### Matching a target defect formation energy within tungsten interstitials in crystals that contain tellurium

Search among 11 tungsten interstitials in crystals that contain tellurium for a defect formation energy of 2.998 eV within 0.090 eV, calculating one candidate at a time with rev-vdW-DF2 in VASP 6.6.1. Earlier calculations give the maximum shift of a host atom of each candidate:

\begin{tabular}{lrrr}
\hline
candidate & crystal structure & defect & max. shift of a host atom (Å) \\
\hline
WMo3Te6Se2 & P3m1 & W interstitial, cell of 37 atoms & 1.08 \\
WMoTe2Se2 & P3m1 & W interstitial, +2.25\% biaxial strain in the (0001) plane, cell of 25 atoms & 0.44 \\
WTeSe & Pm & W interstitial, cell of 25 atoms & 0.97 \\
WMoTe3S & P3m1 & W interstitial, cell of 25 atoms & 1.02 \\
NbWTe4 & P-6m2 & W interstitial, cell of 25 atoms & 1.56 \\
WMoTe4 & P-3m1 & W interstitial, cell of 37 atoms & 1.42 \\
TaWTe4 & P-6m2 & W interstitial, cell of 25 atoms & 0.45 \\
W2Te3Se & P3m1 & W interstitial, cell of 25 atoms & 1.36 \\
W2Mo2Te3Se5 & Cm & W interstitial, cell of 25 atoms & 1.17 \\
TaWTeS3 & P3m1 & W interstitial, cell of 25 atoms & 3.05 \\
WTe2 & P6\_3/mmc & W interstitial, cell of 25 atoms & 1.50 \\
\hline
\end{tabular}

The choice is guided by earlier results for tungsten interstitials in crystals that contain tellurium: where the maximum shift of a host atom is larger, the defect formation energy is mostly lower. First candidate: the W interstitial in WTeSe, defect formation energy 4.739 eV. The result is too high, so the W interstitial in NbWTe4 follows, its maximum shift of a host atom larger at 1.56 Å. Result 2.417 eV. Linear estimate from the last two results: maximum shift of a host atom about 1.41 Å. Closest remaining is the W interstitial in WMoTe4, at 1.42 Å, giving 3.007 eV. That meets the target. The search ends with this crystal after three runs.